We want to find the share of Cd replaced by Zn at which Cd5SeS4 (Imm2) has a density of 4.742 g/cm³, give or take 0.030 g/cm³. To do so, we run calculations with PBE in SIESTA. It helps to keep in mind that the calculations cover just 0, 20, 60, 80 and 100 %, and nothing beyond these settings.

A first calculation at 100 % yields 4.184 g/cm³.

The first run already used a setting at one end of the available range, and its result came out too low. That leaves only settings on one side to try, so the next run uses 80 %. It gives 4.326 g/cm³.

If the result changed in a straight line, the target would lie at about 21 %. The run at 20 %, the nearest available setting, gives 4.666 g/cm³.

Drawing a straight line through the two most recent results points to about 7 %. We take the closest setting, 0 %, and get 4.746 g/cm³.

The target of 4.742 g/cm³ has now been reached closely enough, and the search finishes after four runs.